## How a crystal with a target density of states near the Fermi level is picked out from crystals of space group Cmmm

The task is to find which of 10 crystals of space group Cmmm has a density of states near the Fermi level of 1.001 states/eV per atom, within 0.020 states/eV per atom. For this, the density of states near the Fermi level of one candidate after another is calculated with LDA, using CP2K. For the relaxation of the crystal structures, which was done before these calculations, PBEsol had been used.

For all candidates, the mean atomic mass is known in advance. It is given in the table below.

| candidate | mean atomic mass (u) |
|---|---|
| LaIn2Ni | 106.81 |
| Mn2AlB2 | 31.70 |
| CoCu | 61.24 |
| TiVO4 | 27.13 |
| Fe3Co2Ni | 57.35 |
| V2GeO | 47.63 |
| Zr3MoN4 | 53.21 |
| Fe3Ni | 56.56 |
| Ti3CrC2N2 | 30.95 |
| Mn2InB2 | 49.26 |

From earlier results it is known that, for crystals of space group Cmmm, the density of states near the Fermi level is mostly higher when the mean atomic mass is higher. This rule, which is limited to crystals of space group Cmmm, is followed here. A value of 0.473 states/eV per atom is obtained for TiVO4, the first candidate. The result lies below the target. For this reason CoCu is taken next, as its mean atomic mass is higher (61.24 u). A value of 0.989 states/eV per atom is obtained. The target of 1.001 states/eV per atom is met by CoCu, for which 0.989 states/eV per atom is obtained. In total, two runs were needed.